Objective: identify which of 14 crystals that contain oxygen has an effective electron mass of 0.452 mₑ, within 0.020 mₑ. The effective electron mass is calculated with LDA in SIESTA, one candidate at a time.

Known band gaps of the candidates, from earlier calculations, are as follows.

| candidate | structure | band gap (eV) |
|---|---|---|
| ZrGeO4 | Cmmm | 1.17 |
| ZnAlGa3CdO8 | R3m | 2.45 |
| MgZnO2 | R3m | 1.88 |
| BaSrHf2O6 | P4/mmm | 3.55 |
| BaCdW2O8 | I-4 | 2.66 |
| NbInO4 | Cmmm | 1.92 |
| HfSi2GeO8 | P-1 | 2.56 |
| Si3GeO8 | Cmmm | 3.80 |
| ZrCdO3 | R3c | 2.71 |
| Na2TaNbO6 | P4/m | 1.83 |
| BiSbBr2O2 | Imma | 1.48 |
| Ca2ScTaO6 | Fm-3m | 3.05 |
| Ba2HfGeO6 | P4/mmm | 1.51 |
| TiSi2GeO8 | P3m1 | 4.46 |

The choice of candidate follows a trend seen in earlier results for crystals that contain oxygen. There, a larger band gap mostly comes with a larger effective electron mass.

Starting with TiSi2GeO8, the calculated effective electron mass is 3.594 mₑ. The last value is too high. Moving to a smaller band gap, the next candidate is ZrGeO4, with 1.17 eV. It gives 0.358 mₑ. By a linear estimate from the last two results, the target lies at a band gap near 1.27 eV. BiSbBr2O2, at 1.48 eV, is the closest remaining candidate and gives 0.462 mₑ. This crystal meets the target of 0.452 mₑ within tolerance. The search ends after three runs.